### Searching crystals that contain aluminium for a target effective electron mass

Using optB88-vdW in SIESTA, we go through 11 crystals that contain aluminium one by one, looking for an effective electron mass of 1.35 mₑ within 0.02 mₑ. We already have the band gap for all candidates from earlier calculations. Here they are:

| candidate | structure | band gap (eV) |
|---|---|---|
| SrAl2SnO6 | R32 | 0.49 |
| AlGaIn2O6 | Cm | 1.15 |
| Al2InN3 | P-3m1 | 2.10 |
| AlB2N3 | Fmm2 | 2.71 |
| Al5As3P2 | R3m | 1.55 |
| AlF3 | R-3c | 7.83 |
| AlGa2AsP2 | P3m1 | 1.05 |
| BaScAlB2O7 | R3 | 4.43 |
| Zn2AlPN4 | I-4 | 3.06 |
| Sc2AlInN4 | Cmmm | 0.94 |
| LaYAl2O6 | P-3m1 | 3.43 |

Earlier results for crystals that contain aluminium show that those with a larger band gap mostly have a larger effective electron mass, which helps choose where to look next.

To start, we calculate Al2InN3 and get 0.36 mₑ.

Below the target. BaScAlB2O7 has a larger band gap, 4.43 eV, and gives 0.58 mₑ.

Too low a value calls for a larger band gap. The candidate AlF3, with 7.83 eV, is calculated next and gives 1.34 mₑ.

With that, the crystal we were after is found, after three runs.